This problem asks for the biaxial strain in the (001) plane that brings the minimum direct gap of Rb2S (antifluorite) to 3.91 eV, within 0.01 eV. Each run is a G0W0@LDA calculation in ABINIT. The geometries used here come from a relaxation carried out beforehand with PBE. A run may be performed at each of the settings -3, -2, -1 and 0 %, but at no other setting.

The first run, at 0 %, gives 3.86 eV. The first run, at the extreme setting, gave a value that was too low, which leaves only one direction open. The run at -2 % comes next and yields 3.95 eV. A straight line through the last two runs reaches the target at about -1.1 %. The nearest available setting is -1 %, which gives 3.90 eV. This is within the tolerance, and the search ends here.